### Finding the right biaxial strain in its plane for the minimum direct gap of BiSb3Se6 (single layer)

You wanted to know what biaxial strain in its plane brings the minimum direct gap of BiSb3Se6 (single layer) to 0.83 eV, give or take 0.01 eV. I ran WC calculations in PySCF 2.15.1 to find out. I should mention that the crystal structures were relaxed beforehand with PBEsol, not with the method used here. The set-up only allows runs at 0, +0.75, +1.5 and +2.25 %, so I can't check any intermediate values.

I started at 0 %, which gave 0.92 eV. The first run used a setting at one end of the range, and its result was too high. That leaves only the settings on one side, so I tried +1.5 % next, which gave 0.85 eV.

Fitting a straight line to the last two runs points to about +1.93 %. The run at +2.25 %, as close to that as the settings allow, gave 0.83 eV. That falls within the tolerance, so no further runs were needed.